### Which of the films with (110) faces that contain oxygen has the ionisation energy we want?

Among 11 films with (110) faces that contain oxygen, the aim is one with an ionisation energy of 6.75 eV, give or take 0.10 eV. The ionisation energy is calculated with LDA in Quantum ESPRESSO 7.5 for one candidate after another. Earlier calculations already give the mean nearest-neighbour distance of each candidate, as the table shows.

| candidate | crystal structure | film | mean nearest-neighbour distance (Å) |
|---|---|---|---|
| SiO2(110) | – | 12 Å, O at the surface | 1.59 |
| TiO2(110) | P4_2/mnm | 12.9 Å | 1.85 |
| MgO(110) | rock salt | 8.8 Å | 2.01 |
| Ta2O5(110) | Cmmm | 11.0 Å | 1.90 |
| In2Si2O7(110) | C2/m | 10.3 Å | 1.71 |
| CsKO(110) | half-Heusler | 9.3 Å | 2.59 |
| Si4SO7(110) | – | 12 Å, S at the surface | 1.63 |
| Cu3AgO2(110) | Cmce | 8.7 Å | 1.88 |
| NbBO4(110) | I4_1/amd | 4.4 Å | 1.57 |
| Si4SeO7(110) | – | 12 Å, Se at the surface | 1.65 |
| Mg3Cd2O5(110) | – | 8 Å, Cd at the surface | 1.96 |

For films with (110) faces that contain oxygen, earlier calculations suggest that the ionisation energy is mostly lower when the mean nearest-neighbour distance is larger. The choice of candidates follows that trend.

A calculation for CsKO(110) opens the search and yields 2.52 eV. Since the value is below the target, TiO2(110) follows, its mean nearest-neighbour distance of 1.85 Å being smaller. It returns 7.70 eV. By a linear estimate from the last two results, the target lies near a mean nearest-neighbour distance of 1.99 Å. The closest remaining candidate is MgO(110), at 2.01 Å, which yields 4.95 eV. The last two points suggest, along a straight line, a mean nearest-neighbour distance near 1.91 Å. Among those left, Ta2O5(110) is closest at 1.90 Å, and its result is 6.82 eV. This crystal fits, and the search ends here.